I want to find the biaxial strain in the (0001) plane at which Al2GaAs3 (P3m1) has a minimum direct gap of 0.73 eV, within 0.03 eV. For this, I run PBE calculations in VASP 6.6.1. I can run the calculations only at the following settings: -2.4, -1.2, 0, +1.2 and +2.4 %.

At 0 %, the first calculation yields 0.93 eV.

This is too high. With only one run, I cannot tell which way to go, so I try −2.4 % next. It gives 1.11 eV.

From a straight line through the last two results, I expect the target near +2.7 %. At +2.4 %, the nearest setting I can use, the result is 0.49 eV.

The target lies between the results at 0 % and +2.4 %, so I run at +1.2 %, which lies between them. It gives 0.72 eV.

That meets the target of 0.73 eV within the tolerance, and the search ends after four runs.